## Finding the biaxial strain in its plane that gives Zr3Hf2S10 (single layer) a set ionisation energy

Goal: an ionisation energy of 6.35 eV ± 0.02 eV for Zr3Hf2S10 (single layer), by varying the biaxial strain in its plane. Calculations: PBE, the unnamed code. The search is restricted to the settings -2.4, -1.2, 0, +1.2 and +2.4 %.

The run at 0 % comes out at 6.44 eV.

Too high, but which way to go is not yet known. At +2.4 %: 6.59 eV.

The last two runs, joined by a straight line, point to about -1.4 %. At -1.2 %, the closest available, the result is 6.35 eV.

This is within the tolerance of the target, so the search ends.